Biaxial strain in the (001) plane required for a target effective electron mass of MgZnW2O8 (P2)

The biaxial strain in the (001) plane is sought at which MgZnW2O8 (P2) has an effective electron mass of 1.76 mₑ within 0.03 mₑ. Each run is a PBEsol calculation in SIESTA. The structures used here are those relaxed with PBE. The accessible settings are limited to -2, -1, 0, +1 and +2 %.

Starting at 0 % gives 1.63 mₑ.
The result falls short of the target, and one run cannot show the way, so a run at +1 % follows. It yields 1.51 mₑ.
A straight line through the last two runs reaches the target at about −1.1 %. The nearest available setting, −1 %, gives 1.78 mₑ.
This meets the target within the tolerance, and no further runs are needed.